Which of 10 crystals that contain nitrogen has a mean nearest-neighbour distance of 1.76 Å, within 0.03 Å? We calculate the mean nearest-neighbour distance one candidate at a time with PBE+D3(BJ) in SIESTA 5.4.2. For each candidate, the mean atomic mass is already available, as shown in the following table.

```json
[
  {"candidate": "MgSnN2 (R3m)", "mean atomic mass (u)": 43},
  {"candidate": "Si3N4 (I-43d)", "mean atomic mass (u)": 20},
  {"candidate": "NaNO3 (R-3c)", "mean atomic mass (u)": 17},
  {"candidate": "Ca2NCl (R-3m)", "mean atomic mass (u)": 32},
  {"candidate": "Ga3As2N (I-4m2)", "mean atomic mass (u)": 62},
  {"candidate": "In2IN (R3m)", "mean atomic mass (u)": 93},
  {"candidate": "AlGa2P2N (Imm2)", "mean atomic mass (u)": 40},
  {"candidate": "AlBN2 (P-4m2)", "mean atomic mass (u)": 16},
  {"candidate": "GaAlN2 (P3m1)", "mean atomic mass (u)": 31},
  {"candidate": "ZnSiN2 (Pna2_1)", "mean atomic mass (u)": 30}
]
```

Since earlier results for crystals that contain nitrogen show a higher mean atomic mass mostly accompanying a larger mean nearest-neighbour distance, the search among them relied on this tendency.

For the first candidate, AlBN2, the calculation gives 1.69 Å.

To raise the result, we choose a crystal with a higher mean atomic mass, Si3N4 at 20 u, which gives 1.75 Å.

That places it within the tolerance, and the search concludes after two runs.